One of 12 crystals of space group P6_3/mcm that contain silicon is to be found whose lattice parameter a is 7.791 Å, to within 0.050 Å. r2SCAN calculations in VASP 6.6.1 treat one candidate at a time. The table lists the known mean atomic mass of each candidate.

| candidate | mean atomic mass (u) |
|---|---|
| Ti2Nb3Si3 | 57 |
| Hf3Ti2Si3 | 89 |
| Ti3W2Si3 | 74 |
| Zr5SiSn3 | 93 |
| Hf5Si3 | 122 |
| Mo5Si3 | 71 |
| Zr3Mo2Si3 | 69 |
| Nb5Si3 | 69 |
| Ti5Si3 | 40 |
| Y5Si3 | 66 |
| Ti3V2Si3 | 41 |
| Mn5Si3 | 45 |

Earlier results for crystals of space group P6_3/mcm that contain silicon show that those with a higher mean atomic mass mostly have a larger lattice parameter a. This guides the choice.

First candidate: Mo5Si3, with 7.271 Å. Since the value is too low, the next candidate has a higher mean atomic mass: Zr5SiSn3, with 93 u. Result: 8.677 Å. A straight line through the last two results puts the target at a mean atomic mass of about 79 u. Of those left, Ti3W2Si3 (74 u) is nearest and gives 7.390 Å. The last two results give a linear estimate of about 80 u for the mean atomic mass. Among the rest, Hf3Ti2Si3 (89 u) is nearest. It gives 7.708 Å. All four runs are done, and none gives the wanted crystal. By the search rule and the results, its mean atomic mass should be between 89 u and 93 u, but no untried candidate falls there. The closest result was 7.708 Å, for Hf3Ti2Si3.